On the pressure required for a given volume per atom of BaZnF4 (R-3m)

At what pressure does the volume per atom of BaZnF4 (R-3m) reach 14.09 Å³, to within 0.10 Å³? This question is addressed here by calculations with PBEsol in VASP. The set of settings at which calculations were possible is limited to 0, 5, 10 and 15 GPa.

The starting point is 0 GPa, for which the calculation returns 14.92 Å³. At this stage the result is too high. It is known that pressure lowers the volume per atom, and the search therefore moves to 10 GPa. This setting gives 13.49 Å³.

A straight line through the preceding two runs meets the target at approximately 5.8 GPa. Since 5 GPa is the nearest setting available, the calculation is made there, giving 14.10 Å³. With this result inside the tolerance, the search is complete after three runs.

All of the calculations mentioned in the preceding paragraphs are summarised below in chronological order.

| pressure (GPa) | volume per atom (Å³) |
|---|---|
| 0 | 14.92 |
| 10 | 13.49 |
| 5 | 14.10 |